Using SIESTA and PBE+U, the band gap of 9 crystals of space group P2 is calculated candidate by candidate until one reaches 2.985 eV within 0.080 eV.

Before starting, we collect the volume per atom of each candidate from earlier calculations in a table.

```
candidate	volume per atom (Å³)
AlCuW2O8	10.9
GaCuW2O8	11.3
Hf2TiSnO8	13.9
ScCuW2O8	11.9
ZrHfTi2O8	13.3
LiInW2O8	12.1
NaInW2O8	12.7
InCuW2O8	12.3
InAgW2O8	13.0
```

To guide the choice, we use a trend from earlier results for crystals of space group P2: those with a larger volume per atom mostly have a larger band gap.

A first calculation on Hf2TiSnO8 returns 3.209 eV. To bring the value down, ZrHfTi2O8 is calculated (volume per atom 13.3 Å³, smaller): 2.978 eV. Since this crystal meets the target, the search is complete after two runs.